## A worked example: screening crystals of two elements by band gap

Among 11 crystals of two elements, we look for one whose band gap comes to 3.716 eV, allowing 0.100 eV either way. We calculate the band gap with LDA in Elk 10.4.9, one crystal at a time. The atomic positions and cell shapes come from an earlier relaxation with HSE06+D3.

We already know the mean atomic mass of every candidate. It is shown in the table below.

```
candidate  structure  mean atomic mass (u)
AsCl3            R-3                    45
SnS2          P6_3mc                    61
MoSe2       P6_3/mmc                    85
ZrSe2           R-3m                    83
SiS2       CdI2 type                    31
CO2         P4_2/mnm                    15
SnS2       CdI2 type                    61
HfSe2      CdI2 type                   112
NiO2       CdI2 type                    30
Sb2Se3         P-3m1                    96
Sb2Te3         P-3m1                   125
```

Among crystals of two elements, a higher mean atomic mass mostly goes together with a smaller band gap, as earlier results show. This gives us a useful hint for choosing the next candidate. To begin, we calculate ZrSe2 and obtain a band gap of 0.197 eV. Too low, so next comes CO2 with a lower mean atomic mass of 15 u, giving 6.303 eV. Joining the last two results with a straight line points to a mean atomic mass near 44 u. We choose AsCl3, whose mean atomic mass of 45 u is closest, and get 3.753 eV. That is within the tolerance, which means we have found the crystal we wanted.